Search over strain along [001] under uniaxial stress for a target volume per atom in Zn3Ni3Au2 (P-4m2)

Using r2SCAN in VASP 6.6.1, the strain along [001] under uniaxial stress is varied until the volume per atom of Zn3Ni3Au2 (P-4m2) lies within 0.004 Å³ of 13.225 Å³. Runs are possible at -1.5, -0.75, 0, +0.75 and +1.5 % only, so the answer has to be one of these settings.

At 0 %, the first run yields 13.248 Å³. The value so far is too high. Since stretching a crystal usually gives it more volume, the next setting is -1.5 %, which gives 13.207 Å³. Drawing a straight line through the last two results puts the target at about -0.84 %. Of the available settings, -0.75 % is nearest, and it gives 13.226 Å³. That result lies close enough to 13.225 Å³, so no further run is needed.

In the table below, the runs described so far are listed in the order in which they were carried out.

| strain (%) | volume per atom (Å³) |
|---|---|
| 0 | 13.248 |
| -1.5 | 13.207 |
| -0.75 | 13.226 |